## Identifying a candidate with the required band gap among crystals that contain cadmium

Among 11 crystals that contain cadmium, one is sought whose band gap equals 1.2 eV to within 0.1 eV. Calculations with SCAN in VASP 6.6.1 are made for a single candidate at a time. The geometries used here are not relaxed with the same method as the properties. They come from an earlier relaxation with PBEsol.

The table below lists the known mean atomic mass of each candidate.

| candidate | structure | mean atomic mass (u) |
|---|---|---|
| CdSiAs2 | R3m | 72.58 |
| Cd2HgSeS2 | Imm2 | 94.75 |
| InCd2 | I4/mmm | 113.21 |
| AlInCdO4 | R3m | 45.46 |
| ZnCdSi2O6 | R3 | 33.00 |
| Cs2CdS2O6 | R-3m | 48.94 |
| MgCdSn2O6 | Pmn2_1 | 47.01 |
| CdPbO2 | P2_1/m | 87.90 |
| Cr2CdSe4 | spinel | 76.04 |
| Cd4TeSe3 | P-43m | 101.77 |
| CdSiO3 | Cm | 37.70 |

In earlier work on crystals that contain cadmium, those with a higher mean atomic mass were mostly found to have a smaller band gap. Candidates are picked with this in mind.

First to be calculated is ZnCdSi2O6, with a band gap of 3.6 eV. With the value above the target, a candidate with a higher mean atomic mass is needed, and CdPbO2 (87.90 u) gives 1.2 eV. The result is within tolerance of the target, which identifies this as the crystal sought.